Which of these 11 crystals that contain gold has a phonon-limited hole mobility at 300 K of 497 cm²/(V s), within 20 cm²/(V s)? We calculate the phonon-limited hole mobility at 300 K one candidate at a time with r2SCAN in VASP. Mobilities combine HSE06 bands (VASP) with GGA electron–phonon couplings (Quantum ESPRESSO).

For each candidate, the band gap is already known from earlier calculations, as listed here.

```
candidate              band gap (eV)
ScAuS2 (R-3m)                   1.43
TiGaAu (half-Heusler)           0.75
AlAuS2 (R-3m)                   2.00
Ba2AuAs (Heusler)               0.83
Sr2AuP (Heusler)                0.83
Ca2AuP (Heusler)                0.58
ScAuSi (half-Heusler)           0.48
Ba2AuSb (Heusler)               0.91
HfGaAu (half-Heusler)           0.71
Ba2AuN (R3m)                    1.03
GaAuS2 (R-3m)                   0.98
```

We can use what is known for crystals that contain gold. In earlier results, those with a larger band gap mostly had a lower phonon-limited hole mobility at 300 K, so that is how we pick.

The first candidate is Ba2AuSb, and its phonon-limited hole mobility at 300 K comes out as 133 cm²/(V s).

The result falls short, so we pick ScAuSi, whose band gap is smaller at 0.48 eV. We get 510 cm²/(V s).

The search stops with this crystal, since it is the one we were looking for.